### Ga3P2N (Cc): the strain along [010] under uniaxial stress required for a specified minimum direct gap

The aim was to find the strain along [010] under uniaxial stress at which the minimum direct gap of Ga3P2N (Cc) reached 0.92 eV within 0.01 eV. This was determined from PBEsol calculations in SIESTA. All crystal structures had been relaxed with PBE before these calculations. The grid of settings comprised -2.4, -1.6, -0.8 and 0 % only.

At 0 %, the initial calculation yielded 0.89 eV. Since the result from the extreme setting used first was too low, all remaining candidates lay on one side of it. The run with -1.6 % followed and yielded 0.95 eV. According to a linear estimate based on the last two runs, the target lay at about -0.80 %. The next run was therefore made at -0.8 %, giving 0.92 eV. This lay close enough to the target of 0.92 eV, and the search stopped after three runs.